### Finding a target band gap among crystals that contain gallium

Target band gap: 2.639 eV, within 0.100 eV. Candidates: 15 crystals that contain gallium. Calculated one by one, TPSS, VASP. Before these runs, all structures were relaxed with PBEsol. Mean atomic mass is already known for every candidate. Listed below.

```
candidate    structure  mean atomic mass (u)
Al2GaSbAs2        Imm2                    66
ZnGa2O4         spinel                    38
GaInSbAs           R3m                    95
Ga2CuAgSe4         I-4                    78
GaN           wurtzite                    42
Y2AlGaN4          Cmmm                    41
Ga2InN3         Cmc2_1                    49
Ga2CO             R-3m                    42
ScAlGaInO6          Cm                    35
GaB2Sb2As         Imm2                    68
AlGaAsN     I2_12_12_1                    46
Ga2InCu         P4/mmm                    79
GaCu2Ir        Heusler                    97
V3Ga2N          P4_132                    51
GaInAsN     I2_12_12_1                    68
```

Among crystals that contain gallium, earlier results link a higher mean atomic mass to a smaller band gap in most cases. The choice follows this.

Started with V3Ga2N. Got 0.000 eV.

Too low a result points to a lower mean atomic mass, and ScAlGaInO6, at 35 u, is calculated next, yielding 2.580 eV.

So this crystal meets the target of 2.639 eV. Search finished after two runs.